Searching among crystals of space group Cmc2_1 for a given band gap

We look among 8 crystals of space group Cmc2_1 for one with a band gap of 4.815 eV, within 0.200 eV. The candidates are calculated one after the other with PBE, using the unnamed plane-wave code. Earlier calculations give the formation energy for every candidate, as set out in the following table.

| candidate | formation energy (eV/atom) |
|---|---|
| Li2GeO3 | −1.97 |
| In3BN4 | 0.13 |
| In3SbAsP | 0.01 |
| NiRu3 | 0.09 |
| SrMgF4 | −3.70 |
| Ba2YInTe5 | −1.32 |
| Ga3PN2 | −0.32 |
| MgZn2O3 | −1.83 |

Earlier results for crystals of space group Cmc2_1 show that those with a higher formation energy mostly have a smaller band gap. This guides the choice of the next candidate.

We start with In3BN4. Its band gap is 0.219 eV. As the result lies below the target, the next choice is Li2GeO3, with a lower formation energy of −1.97 eV/atom. It gives 3.613 eV. That is too low, so the next candidate is a crystal with a lower formation energy: SrMgF4, whose formation energy is −3.70 eV/atom. It gives 6.698 eV. This brings the search to a close after three runs. The target was 4.815 eV, and the results indicate that the wanted crystal should have a formation energy between −3.70 eV/atom and −1.97 eV/atom. Since no untried candidate lies between these values, nothing further is computed. The best approach came from Li2GeO3, at 3.613 eV.